### Screening crystals of space group Cmmm for a given mean nearest-neighbour distance

I looked for a crystal among 11 crystals of space group Cmmm with a mean nearest-neighbour distance of 2.083 Å, within 0.020 Å, calculating the mean nearest-neighbour distance for one candidate at a time with SevenNet-0 in SevenNet. For all candidates, the mean atomic mass is known beforehand. The values are listed below.

```
candidate     mean atomic mass (u)
HfV3N4                          48
Bi4TeSO4                       106
Sc4GaInBi2N8                    56
Ta4CN3                          97
ZrGeO4                          38
FeNi6Pt                         75
Hf3GeO8                         61
Zr4CN3                          52
HfTiN                           80
TiMo                            72
NbInO4                          45
```

In earlier results for crystals of space group Cmmm, the ones whose mean atomic mass is higher mostly have a mean nearest-neighbour distance that is larger. This trend, which I apply only within crystals of space group Cmmm, guided the choice. The first candidate is HfTiN, whose mean nearest-neighbour distance comes out as 2.147 Å. Since the result exceeds the target, the next candidate has a lower mean atomic mass. I took FeNi6Pt (75 u) and obtained 2.470 Å. Against the rule of thumb, FeNi6Pt moved the result away from the target. The mean atomic mass evidently does not determine the outcome alone, and the search continued. To bring the result down, I turned to ZrGeO4, which has a lower mean atomic mass of 38 u. Its result is 1.956 Å. A straight line through the last two results puts the target at a mean atomic mass of about 47 u. Of the remaining candidates, HfV3N4 comes nearest (48 u), and it gives 2.083 Å. With this result, the crystal meets the target value 2.083 Å, and no further candidates were needed.